In this example we had 9 crystals of space group I-4m2 and wanted to find one with a maximum zone-centre phonon frequency without LO shift of 298 cm⁻¹, within 30 cm⁻¹. We calculated the maximum zone-centre phonon frequency without LO shift with MACE-MPA-0 in MACE 0.3.16, one candidate at a time.

For each candidate, the bulk modulus was available from earlier calculations, and we gathered these values into the table below.

| candidate | bulk modulus (GPa) |
|---|---|
| LuNbSiGeO8 | 201 |
| Sr2CrMoO8 | 54 |
| YSc2InN4 | 182 |
| Si4Pb | 63 |
| HfSi2SnO8 | 205 |
| HfNbSi2O8 | 204 |
| LaGa2FePt | 79 |
| Mg3Te2S | 42 |
| SiGe | 79 |

Among crystals of space group I-4m2, a higher bulk modulus had mostly gone together with a higher maximum zone-centre phonon frequency without LO shift in earlier results. This pattern helped us decide which candidate to try.

The first candidate was Sr2CrMoO8, and its maximum zone-centre phonon frequency without LO shift came out as 883 cm⁻¹.

Since the value was too high, the next candidate needed a lower bulk modulus. We took Mg3Te2S (42 GPa), which gave 294 cm⁻¹.

That was close enough, and we had found the crystal we were after.